### Identifying a crystal with the required elastic constant C12 from among crystals that contain bismuth

We require a crystal, from 13 crystals that contain bismuth, whose elastic constant C12 is 48.8 GPa (tolerance 2.0 GPa). Each candidate is calculated in turn with MACE at the MACE-MPA-0 level.

Values of formation energy from earlier calculations are available for all candidates and are given here.

```
candidate   structure  formation energy (eV/atom)
BaSrBi5Sb      P4/mmm                     -0.4653
ScAlBi2O6         R-3                     -2.3474
YAlGaBiO6          R3                     -2.5193
LaPdBiSb       P4/nmm                     -0.8653
TiMnBiAs         P3m1                     -0.2578
MgTiBi2O6         R-3                     -2.2102
InAg5BiO6        P312                     -0.7476
Ga2BiAs          P3m1                     -0.0993
AlBiTeO2         I4mm                     -1.4154
PtBi2          I4/mmm                     -0.1369
PbBiSbO6         P312                     -1.3416
NaBiO3            R3c                     -1.2547
ZrZn4Bi2P2     P4/mmm                     -0.1024
```

The selection draws on earlier results for crystals that contain bismuth, in which a higher formation energy has mostly been accompanied by a lower elastic constant C12.

PbBiSbO6 was calculated first and gives 96.9 GPa.

The value exceeds the target. We therefore moved to Ga2BiAs, whose formation energy is higher at -0.0993 eV/atom, and obtained 32.4 GPa.

The last two results, joined by a straight line, point to a formation energy of about -0.4152 eV/atom. BaSrBi5Sb, with -0.4653 eV/atom, is the closest remaining candidate and gives 39.5 GPa.

The straight line through the two latest results meets the target at a formation energy of about -0.9447 eV/atom. Among the remaining crystals LaPdBiSb, with -0.8653 eV/atom, is closest, and its result is 50.0 GPa.

This crystal meets the requirement, and no further candidates need checking.